**On the choice of biaxial strain in the (0001) plane for a given density of La2In (P6_3/mmc)**

The question addressed is which biaxial strain in the (0001) plane brings the density of La2In (P6_3/mmc) to 6.503 g/cm³, within 0.010 g/cm³. Answers are obtained from MACE-MPA-0 calculations carried out in MACE 0.3.16. Within this study, a crystal can be evaluated at 0, +1, +2 and +3 % only.

At 0 %, the initial calculation yields 6.695 g/cm³.

The result up to this point is too high. Given that stretching a crystal usually lowers its density, the setting +2 % is examined next. It gives 6.506 g/cm³.

The target of 6.503 g/cm³ is thereby met within the tolerance, and the search stops here.